Among 9 crystals that contain phosphorus, I looked for one with a volume per atom of 41.85 Å³ within 0.40 Å³, calculating the volume per atom with PBE in Quantum ESPRESSO for one candidate at a time. The candidates and their known mean atomic masses are shown in the table below.

<table>
<tr><th>candidate</th><th>structure</th><th>mean atomic mass (u)</th></tr>
<tr><td>CaPbPI</td><td>Pmm2</td><td>101.3</td></tr>
<tr><td>B3PN2</td><td>Cm</td><td>15.2</td></tr>
<tr><td>MnPC</td><td>Pmm2</td><td>32.6</td></tr>
<tr><td>NbP</td><td>WC type</td><td>61.9</td></tr>
<tr><td>Al5As2PN2</td><td>R3m</td><td>34.4</td></tr>
<tr><td>Bi4PBrO4</td><td>C2/m</td><td>101.1</td></tr>
<tr><td>Ti3P2S3</td><td>P-62m</td><td>37.7</td></tr>
<tr><td>Ga5AsP4</td><td>Cm</td><td>54.7</td></tr>
<tr><td>GaBP2</td><td>R3m</td><td>35.6</td></tr>
</table>

I chose candidates using a trend seen in earlier results for crystals that contain phosphorus: those with a higher mean atomic mass mostly also have a larger volume per atom.

My first calculation was for Ga5AsP4, giving 21.42 Å³.

The value falls short of the target. I therefore chose a candidate with a higher mean atomic mass, namely CaPbPI (101.3 u), and obtained 41.96 Å³.

This agrees with 41.85 Å³ within the tolerance, so no further candidates needed to be examined.